Search over strain along [010] under uniaxial stress for a wanted transverse strain of BaSrHf2O6 (P4/mmm)

The aim was to find the strain along [010] under uniaxial stress at which the transverse strain of BaSrHf2O6 (P4/mmm) reached 0.533 %, within 0.050 %. Calculations with r2SCAN in the unnamed code were used to answer this. Calculations could be carried out only at -2, -1, +1 and +2 %.

The first run, at +2 %, gave -0.489 %. Because a crystal that is stretched in one direction usually shrinks across it, a result that was too low indicated which side to search next. The workflow ran +1 % and obtained -0.249 %.

The last two runs, joined by a straight line, pointed to about -2.3 %. At -2 %, the closest available setting, the result was 0.528 %. This met the tolerance, and no further runs were needed. In total, three runs were made.